This search looks for the share of Cl replaced by Br at which the transverse speed of sound of NaCl (rock salt) comes to 2.04 km/s, within 0.04 km/s, using PBE in VASP 6.6.1. The available runs cover 0, 25, 50, 75 and 100 % and no other settings.

Starting at 100 %, the calculation gives 1.92 km/s. Because the first run already sits at an extreme setting and its value is too low, the search can only move in one direction. The next run takes 50 % and yields 2.19 km/s. A linear estimate from the last two runs puts the target near 78 %. We run at 75 %, the closest available setting, and obtain 2.05 km/s. The target of 2.04 km/s is met within the tolerance, so no further run is needed.